## Locating the pressure at which Si4Ge2SnC3 (P3m1) attains a target lattice parameter c

At what pressure does Si4Ge2SnC3 (P3m1) attain a lattice parameter c of 14.5437 Å, to within 0.0100 Å? Calculations with GFN1-xTB in tblite are used to answer this. Calculations are available only at the following settings: 0, 2.5, 5 and 10 GPa.

At 0 GPa, the initial calculation yields 14.7695 Å. The result up to this point is too high. Given that pressure usually shortens the lattice parameters, the setting 2.5 GPa is examined next. It gives 14.6982 Å. A linear estimate from the last two runs places the target near 7.9 GPa. The closest setting available is 10 GPa, which yields 14.5418 Å. The result lies within the tolerance, so the search is concluded.